The task is to tune the pressure for LiI (rock salt) until its minimum direct gap is 4.60 eV, give or take 0.03 eV. Each run is a PBE calculation in FLEUR. These calculations start from structures relaxed with r2SCAN. The available settings are 0, 1, 2, 3 and 4 GPa. No other values can be run.

Starting at 0 GPa gives 4.30 eV. As the first run was made at an end of the range and fell short, there is just one direction left to explore. Trying 1 GPa gives 4.47 eV. The last two runs define a straight line. It meets the target at roughly 1.8 GPa. At 2 GPa, the nearest setting, we get 4.62 eV. This is within the tolerance. The search ends after three runs.